For C (single layer), I searched for the strain along the line at right angles to a shortest lattice vector under uniaxial stress that gives a mean nearest-neighbour distance of 1.4031 Å, within 0.0010 Å. The runs used PBE in CP2K 2026.2. The settings available to me are -2, -1, 0, +1 and +2 %, and nothing in between.

I started at 0 %. That gives 1.4258 Å. The current value is too high. The relevant fact here is that stretching a crystal usually moves its atoms apart. Following it, the next setting is -1 %. That run gives 1.4143 Å. The linear estimate from the last two runs is about -2.0 %. I used -2 %, the closest setting, and got 1.4032 Å. That is within the tolerance, so the search stops here.

Here are all the runs, in the order I made them.

<table>
<tr><th>strain (%)</th><th>mean nearest-neighbour distance (Å)</th></tr>
<tr><td>0</td><td>1.4258</td></tr>
<tr><td>-1</td><td>1.4143</td></tr>
<tr><td>-2</td><td>1.4032</td></tr>
</table>